Sought: the share of Ni replaced by Mn that gives TiNi2O4 (spinel) a lattice parameter a of 8.40 Å, within 0.02 Å. All runs were made with PBEsol in VASP. No settings other than 0, 25, 50, 75 and 100 % were considered in the calculations.

The search is started at 25 %, where 8.33 Å is obtained. As the value is too low and a single run gives no direction, a further run at 75 % is required. It gives 8.49 Å. By a linear estimate from the last two runs, the target lies at about 47 %. The run is made at the nearest available setting, 50 %, and gives 8.40 Å. The deviation from the target is within the tolerance. The search was therefore closed.